# Candidates for a given minimum direct gap among crystals of space group P3m1

The question addressed is which of 10 crystals of space group P3m1 has a minimum direct gap of 1.683 eV, within 0.070 eV. The minimum direct gap is calculated one candidate at a time with revPBE+D3(BJ) in CP2K. Earlier calculations provide the mean nearest-neighbour distance of every candidate, as shown below.

| candidate | mean nearest-neighbour distance (Å) |
|---|---|
| Zn2SeS | 2.35 |
| Al2AsP | 2.37 |
| ZnSiN2 | 1.77 |
| Al2InSb2As | 2.57 |
| AlInAsP | 2.46 |
| Cd2SeS | 2.57 |
| AlIn2Sb3 | 2.73 |
| CdPbTeSe | 2.80 |
| AlIn2As3 | 2.53 |
| Al3AsP2 | 2.35 |

Among crystals of space group P3m1, a larger mean nearest-neighbour distance has mostly been found together with a smaller minimum direct gap in earlier results. The choice of the next candidate is guided by this.

1. A first calculation was made for AlIn2Sb3, giving 0.276 eV.
2. The value is too low. The search moves to a smaller mean nearest-neighbour distance. For Zn2SeS, with 2.35 Å, the result is 1.667 eV.

The target is reached with Zn2SeS, whose result is 1.667 eV, after two runs.